Biaxial strain in the (100) plane as a control parameter for the mean nearest-neighbour distance of V2O5 (P-1)

This section determines which biaxial strain in the (100) plane brings the mean nearest-neighbour distance of V2O5 (P-1) to 1.6713 Å within 0.0007 Å, using PET-MAD-S 1.6+D3(BJ) in UPET 0.3.1. Calculations are available only at 0, +1, +2 and +3 %.

At 0 %, the starting point, the value is 1.6621 Å. It is known that stretching a crystal usually moves its atoms apart. Given a result that is too low, the search continued with +1 %, which gave 1.6663 Å.

From a linear estimate through the last two points, the target lies at about +2.2 %. The next run therefore uses +2 % and gives 1.6710 Å. This satisfies the tolerance around the target 1.6713 Å, and the search concludes after three runs.